For Al2SbAs (R3m), the share of As replaced by P is sought at which the lattice parameter b equals 4.1420 Å within 0.0040 Å. The search uses PET-MAD-S 1.6+D3(BJ) as implemented in UPET. It should be borne in mind that the workflow permits runs at 0, 33.3, 66.7 and 100 % alone.

Starting at 66.7 % yields 4.1133 Å.

That is too low, but which way to go is not yet known from one run. A trial at 33.3 % gives 4.1404 Å.

The target is reached to within tolerance, and the search ends.